### Target minimum direct gap for SiSnC2 (P6_3mc): search over strain along [0001] under uniaxial stress

For SiSnC2 (P6_3mc), the strain along [0001] under uniaxial stress giving a minimum direct gap of 2.146 eV within 0.008 eV is located by calculations with PBE in VASP 6.6.1. Runs can be performed at -1.5, -1, -0.5 and 0 %, and at no other setting.

At 0 %, the first run yields 2.075 eV. The first run used the extreme setting at one end of the available range, and its value was already too low. Only settings on one side of it could therefore raise the value, and the next run used −0.5 %, which gave 2.142 eV. This meets the target within the tolerance. In total, two runs were needed.